In this exercise we look among 10 crystals that contain selenium for one with a minimum direct gap of 1.555 eV, within 0.080 eV. The minimum direct gap is calculated for one candidate at a time with DD-r2SCANH in VASP. All calculations start from structures that were relaxed with HSE06 in a previous step.

To guide the choice, the table below lists the mean atomic mass of each candidate, which is already known.

```
candidate   structure  mean atomic mass (u)
GaBiSeO6         P312                 50.41
Mg2SeS          P-4m2                 39.91
AlAuSe2         I-42d                 95.47
Mg3Hg2Se5       I-4m2                 86.90
Al2CuAsSe2      I-4m2                 58.40
Al2GeSe         I-42d                 51.39
CdSe         wurtzite                 95.69
AlAgSe2          R-3m                 73.20
GeSe2           I-42d                 76.86
MgCd2HgSe4      I-42m                 95.70
```

The choice of candidates is guided by earlier results for crystals that contain selenium, in which a higher mean atomic mass mostly comes with a smaller minimum direct gap.

Our first choice is AlAuSe2. Its minimum direct gap is 1.270 eV. Because the value is below the target, we look for a lower mean atomic mass and take GeSe2 (76.86 u). Its result is 3.143 eV. Since we are above the target, the next candidate should have a higher mean atomic mass. We choose Mg3Hg2Se5, whose mean atomic mass is 86.90 u, and get 1.601 eV. With this result the search is over, because this crystal is the one being sought.